For LiBeAs (P4/nmm), we look for the biaxial strain in the (100) plane at which the volume per atom comes to 15.1 Å³, allowing a deviation of 0.1 Å³. Each run uses PBEsol in GPAW 26.7.0. Calculations are available only at the following settings: -3, -1.5, 0, +1.5 and +3 %.

The first run, at 0 %, gives 14.3 Å³.

Recall that stretching a crystal usually gives it more volume. The value so far being too low, the next run takes +3 %, and the result is 15.1 Å³. We have reached the target of 15.1 Å³ within the tolerance, so we stop.